## Electron affinity among films with (010) faces

Target: electron affinity of 3.973 eV, tolerance 0.100 eV, among 15 films with (010) faces. Electron affinity is computed per candidate, using TPSS in VASP 6.6.1. All structures were relaxed with PBEsol before these calculations.

For each candidate, band gap is already known from earlier calculations:

| candidate | crystal structure | film | band gap (eV) |
|---|---|---|---|
| Ga3InSbAs3(010) | Cm | 10.4 Å | 0.690 |
| GeSe2(010) | Fdd2 | 15.7 Å | 1.520 |
| Y2HfGeO7(010) | Cm | 4.6 Å | 3.368 |
| BaSnS2(010) | – | 12 Å, Ba at the surface | 1.907 |
| Ge2TeS(010) | Cm | 11.9 Å | 0.751 |
| AlBN2(010) | Pmc2_1 | 5.0 Å | 1.966 |
| In3As2P(010) | Imm2 | 19.2 Å | 0.681 |
| AlGa2In2P5(010) | Imm2 | 7.9 Å | 1.176 |
| TiSiN2O(010) | Cc | 11.6 Å | 1.935 |
| Al4Sb3As(010) | Cm | 4.3 Å | 1.587 |
| HfO2(010) | P2_1/c | 10.3 Å | 1.965 |
| BiSbTe2Se(010) | Cm | 8.5 Å | 0.491 |
| BaSn2PbS4(010) | – | 12 Å, Pb at the surface | 1.876 |
| HfTiO4(010) | P2_12_12 | 5.1 Å | 3.151 |
| MgZn3SeS3(010) | Cm | 5.8 Å | 2.994 |

For films with (010) faces, a larger band gap has mostly gone with a smaller electron affinity in earlier results. That trend steers the selection.

Run 1, Ga3InSbAs3(010): 4.119 eV.

The result is above target, so Ge2TeS(010), with a larger band gap of 0.751 eV, is next. It gives 4.026 eV.

This crystal meets the target within tolerance. The search stops here.